### The share of Si replaced by Ge required for a chosen band gap in Si3SnO8 (P2/m)

For Si3SnO8 (P2/m), which share of Si replaced by Ge brings the band gap to 2.14 eV, within 0.10 eV? Each trial is a revTPSS calculation in VASP. Before these calculations, the structures had been relaxed with PBE. The available settings are 0, 33.3, 66.7 and 100 %. There are no runs at any other setting.

The first calculation, at 100 %, yields 1.01 eV. Too low at an extreme setting means the search can only move one way. The next run uses 66.7 % and returns 1.58 eV.

Draw a straight line through the last two points: it hits the target near 34 %. We take 33.3 %, the closest setting, and get 2.16 eV. That is within the tolerance, so the search stops here.